The aim is to find the biaxial strain in the (001) plane at which the volume per atom of YSc2Al3N6 (C2/m) equals 10.32 Å³ to within 0.03 Å³. Calculations were performed with PET-OMAD-S in UPET. Within this data set, the setting takes the values -2, -1, 0, +1 and +2 % only.

A first run was made at 0 %. It gives 10.42 Å³. The value obtained so far is too high, and stretching a crystal usually gives it more volume. The search therefore moved to -1 %, where the result is 10.25 Å³. Between the adjacent settings -1 % and 0 % the result passes the target of 10.32 Å³, but at neither setting is it within the tolerance. The best available setting is -1 % (10.25 Å³). Interpolating linearly gives approximately -0.6 %.